The aim is to find, among 15 crystals that contain zinc, one with a band gap of 2.06 eV within 0.10 eV. Candidates are calculated one by one using PBE0@PBE in GPAW. The crystal structures were relaxed beforehand with PBEsol.

Below, the candidates are listed together with their mean atomic mass, which is known beforehand.

| candidate | mean atomic mass (u) |
|---|---|
| MgZn3O4 (Pm) | 36 |
| Mg2Zn2SeS3 (P3m1) | 44 |
| Zn3Sb2O8 (P2_1/c) | 44 |
| ZnCd3Sn2O8 (Pm) | 55 |
| MgZnHgTe3 (Imm2) | 112 |
| ZnGa4CdO8 (F-43m) | 42 |
| Zn5CdTeSeS4 (Cm) | 65 |
| SrZnO2 (Pnma) | 46 |
| Zn3CdTe4 (P6_3mc) | 102 |
| ZnAl2Ga2CdO8 (Imm2) | 36 |
| Mg2ZnO3 (I4/mmm) | 27 |
| MgZn2CdS4 (P3m1) | 49 |
| MgZn2CdO4 (Pm) | 41 |
| ZnHgS2 (P-4m2) | 83 |
| ZnCd2S3 (Cmc2_1) | 64 |

Earlier results for crystals that contain zinc show that those with a higher mean atomic mass mostly have a smaller band gap, and this guides the choice of the next candidate. First, MgZn2CdS4 is calculated, giving 3.48 eV. Too high. The next choice is ZnHgS2, whose mean atomic mass of 83 u is higher, and it yields 2.26 eV. As the value exceeds the target, a crystal with a higher mean atomic mass is chosen next. This is Zn3CdTe4, at 102 u, and the result is 2.71 eV. Unexpectedly, Zn3CdTe4 moves the result away from the target, indicating that more than the mean atomic mass is at work. Further candidates are therefore calculated. Since the value is too high, MgZnHgTe3 is tried next because of its higher mean atomic mass of 112 u. Its result is 2.12 eV. This is the crystal the search was looking for, so it ends here.